**Targeting a given surface energy within films with (001) faces that contain sulfur**

The search covers 10 films with (001) faces that contain sulfur, looking for a surface energy of 0.433 J/m² with a tolerance of 0.030 J/m². Each candidate is calculated separately with PET-OMAD-S in UPET 0.3.1. Earlier calculations provide the mean nearest-neighbour distance of all candidates, as summarized below.

| candidate | crystal structure | film | mean nearest-neighbour distance (Å) |
|---|---|---|---|
| Pb3SeS2(001) | Immm | 12.7 Å | 2.7992 |
| MgS(001) | rock salt | 13.1 Å | 2.5511 |
| Pb3Se2S(001) | Immm | 13.0 Å | 2.8512 |
| La2SO6(001) | C2/c | 4.0 Å | 1.8325 |
| ScS(001) | rock salt | 10.3 Å | 2.5181 |
| ZrS(001) | P4/nmm | 5.4 Å | 2.5998 |
| PdSeS(001) | P2_1/c | 5.7 Å | 2.2409 |
| NbPS(001) | Immm | 17.9 Å | 2.4429 |
| Na4SnS4(001) | P-42_1c | 14.0 Å | 2.5735 |
| RuSbS(001) | P2_1/c | 8.6 Å | 2.3554 |

The choice is guided by earlier results for films with (001) faces that contain sulfur: in these, a larger mean nearest-neighbour distance mostly comes with a lower surface energy.

RuSbS(001) comes first and gives 1.121 J/m². The next candidate, Pb3Se2S(001), has a larger mean nearest-neighbour distance of 2.8512 Å, chosen because the last result was too high. Its result is 0.360 J/m². Following a straight line through the two latest results, the target lies at a mean nearest-neighbour distance near 2.8036 Å, so Pb3SeS2(001) (2.7992 Å), the nearest remaining candidate, is tried and gives 0.411 J/m². The search therefore ends here, with this crystal as the one sought.